The aim is to find, among 11 crystals of space group P-1, a crystal whose minimum direct gap is 4.06 eV to within 0.10 eV. The minimum direct gap was computed with PBE+D3(BJ) in GPAW 26.7.0, one candidate at a time. Before the search, the mean atomic mass of each candidate was already available. It is listed below.

| candidate | mean atomic mass (u) |
|---|---|
| Sn3Se4S2 | 81.79 |
| AsPF10 | 24.66 |
| Zr3Se2S4 | 62.21 |
| Re3Te2Se2Br | 131.46 |
| ZrHfCl8 | 55.33 |
| SbPF10 | 28.56 |
| MnReS4 | 61.56 |
| BiPF10 | 35.83 |
| MnS2 | 39.69 |
| LiAgAu2Br8 | 95.67 |
| As2S3 | 49.20 |

The choice is guided by earlier results for crystals of space group P-1: those with a higher mean atomic mass mostly have a smaller minimum direct gap.

For the first candidate, As2S3, the calculation yields a minimum direct gap of 1.77 eV. The result falls short of the target, which points to a crystal with a lower mean atomic mass. For AsPF10, with 24.66 u, the value is 4.09 eV. This crystal therefore meets the requirement, and no further candidates need to be calculated.